# A search among crystals that contain tin for a given volume per atom

Calculations with LDA in SIESTA 5.4.2 are made one candidate at a time to find which of 12 crystals that contain tin has a volume per atom of 20.6 Å³, within 0.6 Å³. Each candidate is listed below with its mean atomic mass, which is already known.

```
candidate              mean atomic mass (u)
LiMgSn (half-Heusler)                    50
MoSn2 (P6_222)                          111
Sn2TeS (P4/mmm)                          99
Sn2O3 (Cmcm)                             57
Cs2Mg5Sn3 (I4/mmm)                       74
Sr2RuSnO6 (I4/m)                         49
CuAu3Sn4 (P2/m)                         141
HgSnPb2Te3Se (Pm)                       149
Sn2SeS3 (Pmc2_1)                         69
GeSn (C2/m)                              96
NaSnP (P6_3mc)                           58
SrSn2PbO6 (P4/mmm)                       63
```

Earlier results for crystals that contain tin show that a higher mean atomic mass mostly comes with a larger volume per atom. This trend guides the choice of candidates.

Candidate 1 is Sr2RuSnO6, and the result is 12.4 Å³. This is below the target, so the next candidate has a higher mean atomic mass: GeSn, with a mean atomic mass of 96 u. It gives 22.6 Å³. The result is too high. The next candidate, Cs2Mg5Sn3, has a lower mean atomic mass (74 u) and gives 29.4 Å³. Contrary to expectation, Cs2Mg5Sn3 gave a result further from the target, so the mean atomic mass is not the sole determinant. The search proceeds. Since the value exceeds the target, a crystal with a lower mean atomic mass is chosen next. This is LiMgSn, at 50 u, which gives 21.0 Å³. The search ends here, since this crystal meets the target within the tolerance.